Selection among crystals that contain oxygen by Young's modulus

This search looks for a crystal with a Young's modulus of 124.90 GPa, within 7.00 GPa, among 13 crystals that contain oxygen. Each candidate is calculated separately with MACE-MPA-0 as implemented in MACE.

Values of formation energy for the candidates, as obtained in earlier calculations, are collected below.

| candidate | structure | formation energy (eV/atom) |
|---|---|---|
| K2BiSbO6 | R3 | -1.564 |
| HfRuPb2O6 | P4/mmm | -1.885 |
| BaSr5O6 | P-62m | -2.738 |
| Ba4TaNbAl2O12 | I4/mmm | -3.017 |
| HfSiGe2O8 | Pm | -2.441 |
| RbKSn2O3 | R-3m | -1.556 |
| GaInCu2O4 | P2/m | -1.347 |
| LaNd3Zr4O14 | R-3m | -3.590 |
| BaSr2Ti2SnO9 | P3m1 | -2.954 |
| Gd3GaO6 | R3 | -3.128 |
| La3MgO | Pm-3m | -1.245 |
| ZnPbBi2O6 | R3 | -1.277 |
| ZnIn4CuO8 | F-43m | -1.502 |

The selection relies on a trend seen in earlier results for crystals that contain oxygen: a higher formation energy mostly accompanies a lower Young's modulus.

The search begins with ZnIn4CuO8, which gives 132.89 GPa.

Since the value exceeds the target, the search moves to a higher formation energy and takes ZnPbBi2O6 (-1.277 eV/atom). Its result is 57.68 GPa.

With the value too low, the next choice is GaInCu2O4, whose formation energy of -1.347 eV/atom is lower. The calculation gives 123.49 GPa.

GaInCu2O4 meets the target with 123.49 GPa, after three runs.